Finding a crystal of the desired ionisation energy among films that contain mercury

The question was which of 11 films that contain mercury had an ionisation energy of 6.720 eV, within 0.050 eV. The ionisation energy was calculated with HSE06@PBE in GPAW, one candidate at a time. The calculations started from structures that had already been relaxed with r2SCAN.

Values of the band gap, known for each candidate from earlier work, are given in the table below.

<table>
<tr><th>candidate</th><th>crystal structure</th><th>film</th><th>band gap (eV)</th></tr>
<tr><td>MgHgTe2(11-20)</td><td>R3m</td><td>9.2 Å</td><td>2.0</td></tr>
<tr><td>Zn5HgTe6(010)</td><td>Cm</td><td>6.5 Å</td><td>2.2</td></tr>
<tr><td>KHgSe(001)</td><td>C2/m</td><td>14.5 Å</td><td>1.4</td></tr>
<tr><td>MgHg2S3(11-20)</td><td>P3m1</td><td>6.2 Å</td><td>2.3</td></tr>
<tr><td>MgHg2Te3(100)</td><td>I-4m2</td><td>9.2 Å</td><td>1.7</td></tr>
<tr><td>Cd2HgTe2S(010)</td><td>Imm2</td><td>4.5 Å</td><td>1.9</td></tr>
<tr><td>MgBeHgS3(11-20)</td><td>P3m1</td><td>7.7 Å</td><td>2.9</td></tr>
<tr><td>Cd2HgSeS2(010)</td><td>Cm</td><td>8.3 Å</td><td>2.0</td></tr>
<tr><td>Mg3HgSe2S2(11-20)</td><td>P3m1</td><td>4.1 Å</td><td>3.5</td></tr>
<tr><td>HgP4(010)</td><td>P2_1/c</td><td>10.4 Å</td><td>1.1</td></tr>
<tr><td>HgSe(10-10)</td><td>P3_121</td><td>9.8 Å</td><td>1.9</td></tr>
</table>

For films that contain mercury, earlier work had found that the ionisation energy tended to be higher when the band gap was larger. This served as a guide in choosing candidates. For KHgSe(001), the first candidate, the ionisation energy was 3.658 eV. The result fell short of the target, and a candidate with a larger band gap was chosen, Mg3HgSe2S2(11-20) at 3.5 eV. This gave 6.699 eV. It was thus the crystal that had been looked for, with a result matching the target of 6.720 eV.